### Exercise: choosing among crystals that contain zirconium by volume per atom

Task: search 9 crystals that contain zirconium for a volume per atom of 18.34 Å³ within 0.30 Å³, running PBE in VASP for one candidate at a time. The table below lists the mean atomic mass of each candidate, known in advance.

| candidate | structure | mean atomic mass (u) |
|---|---|---|
| ZrVH4 | R-3m | 24.37 |
| Zr7Hf2Co2As4 | P4/mbm | 94.21 |
| ZrV2Cu4Si6 | I4/mmm | 47.37 |
| Zr4PtSi3 | Pm | 80.53 |
| ZrTiSiSnO8 | P-1 | 34.49 |
| ZrCu | CsCl type | 77.39 |
| ZrCo6Mo | Pmm2 | 67.60 |
| Zr2HfPb3O9 | P4/mmm | 75.10 |
| ZrSi2Ge3N8 | Pm | 34.10 |

Use the trend found earlier for crystals that contain zirconium: a higher mean atomic mass mostly means a larger volume per atom.

The first candidate is Zr2HfPb3O9, with a volume per atom of 14.56 Å³. The result is below the target, so we move to a higher mean atomic mass and take Zr7Hf2Co2As4, at 94.21 u. Result: 18.78 Å³. Since the value is too high, Zr4PtSi3 follows, its mean atomic mass being lower at 80.53 u. It yields 18.48 Å³. This crystal meets the tolerance and ends the search.